The target is a volume per atom of 10.99 Å³ for GeSnO4 (Pmn2_1), with a tolerance of 0.02 Å³. The setting varied is the biaxial strain in the (010) plane. Each run uses WC in SIESTA 5.4.2. Calculations are available only at -3, -2, -1 and 0 %.

The starting point is 0 %. There the value is 11.11 Å³. A result that is too high calls for a change of setting. The change is chosen because stretching a crystal usually gives it more volume. -1 % is taken next. It yields 11.02 Å³. The last step went the right way but not far enough. The next run is at -3 %, further on. It gives 10.83 Å³. Between -3 % and -1 % the value passes the target. The next run is placed at -2 %. It gives 10.93 Å³. No setting meets the tolerance. The target of 10.99 Å³ falls between the results for -2 % and -1 %. These two settings are neighbours. -1 % comes closest, at 11.02 Å³. Linear interpolation puts the target at about -1.3 %.